To find which of 16 crystals that contain scandium has a density of 5.250 g/cm³ within 0.100 g/cm³, I calculated the candidates one by one with PET-OMat-S in UPET 0.3.1. The mean atomic mass of each candidate is already known and is listed in the following table.

| candidate | mean atomic mass (u) |
|---|---|
| YScAl2N4 (P4/mmm) | 30.48 |
| ScCoSi (Pnma) | 43.99 |
| Sc2AlIn3N6 (P31m) | 45.45 |
| Sc2AlGaN4 (C2/m) | 30.33 |
| YSc2InN4 (Pmm2) | 43.71 |
| Y3Sc4N7 (Cm) | 38.90 |
| ScGaN2 (P3m1) | 35.67 |
| CaScGa8 (C2/m) | 64.28 |
| YSc2InN4 (Pmmm) | 43.71 |
| ScAl (Fd-3m) | 35.97 |
| Sc2Zr4GaTe2 (Amm2) | 86.64 |
| Y2ScGaN4 (C2/m) | 43.56 |
| Y3Sc4GaN8 (Pmmm) | 39.27 |
| ScAlN2 (Cm) | 24.99 |
| KScTi2O6 (P4/mmm) | 27.58 |
| ScAuSeS (R3m) | 88.24 |

I picked the next candidate using a trend seen in earlier results for crystals that contain scandium, where those with a higher mean atomic mass mostly also have a higher density. For the first candidate, YScAl2N4, the calculation gives 4.499 g/cm³. To raise the result, I turned to ScCoSi, which has a higher mean atomic mass of 43.99 u. Its result is 4.997 g/cm³. From a linear estimate based on the last two results, the target corresponds to a mean atomic mass near 50.85 u. The closest remaining candidate is Sc2AlIn3N6, with 45.45 u. Its result is 5.189 g/cm³. With this result, the crystal meets the target value 5.250 g/cm³, and no further candidates were needed.